For Ge2TeSe (single layer), we seek the biaxial strain in its plane that yields a band gap of 0.689 eV to within 0.008 eV, by means of rev-vdW-DF2 calculations in Quantum ESPRESSO. Runs are available exclusively at 0, +0.5, +1 and +2 %, and no intermediate settings were examined.

At +1 %, the first run returns 0.705 eV. With the result too high and only one point available, the trend cannot be inferred, so we also calculate at +2 %, obtaining 0.772 eV. The direction of the last step was incorrect. Reversing to +0.5 % gives 0.665 eV. No admissible setting is found: +0.5 % and +1 % are neighbouring settings whose results bracket 0.689 eV, but neither lies within the tolerance. The nearest result, 0.705 eV, is obtained with +1 %, and a straight line between the two results reaches the target at about +0.80 %.